# Which of the crystals that contain niobium has the wanted mean nearest-neighbour distance

Search among 12 crystals that contain niobium for one with a mean nearest-neighbour distance of 1.9674 Å, with a tolerance of 0.0300 Å. The mean nearest-neighbour distance of each candidate is calculated in turn, with PBEsol in Quantum ESPRESSO.

The mean atomic mass of each candidate is already known and is listed below.

\begin{tabular}{lr}
\hline
candidate & mean atomic mass (u) \\
\hline
ScNbO4 (I-4m2) & 34 \\
TaNbTe8 (P422) & 129 \\
HfNbO4 (I-4m2) & 56 \\
TaNbC2 (P4/nmm) & 74 \\
Nb2Mo2CN3 (P3m1) & 54 \\
Ti3NbO8 (Pmm2) & 30 \\
Ti3TaNbRu5 (Pm) & 92 \\
TaNb3O10 (Cm) & 44 \\
Li2TaNb3In2N8 (C222) & 51 \\
NbNi3 (Pmmn) & 67 \\
Ti3NbO8 (P2/m) & 30 \\
NbV2N3 (P-3m1) & 39 \\
\hline
\end{tabular}

For crystals that contain niobium, past results show a higher mean atomic mass usually together with a larger mean nearest-neighbour distance. Candidates are picked accordingly.

The search starts with NbNi3, whose mean nearest-neighbour distance comes out at 2.4957 Å.

Too high. Next is Ti3NbO8 (Pmm2), which has a lower mean atomic mass (30 u), giving 1.8680 Å.

A linear estimate from the last two results places the target near a mean atomic mass of 36 u. The closest remaining candidate is ScNbO4 (34 u), which gives 1.9847 Å.

That matches the target within tolerance, and the search ends with this crystal.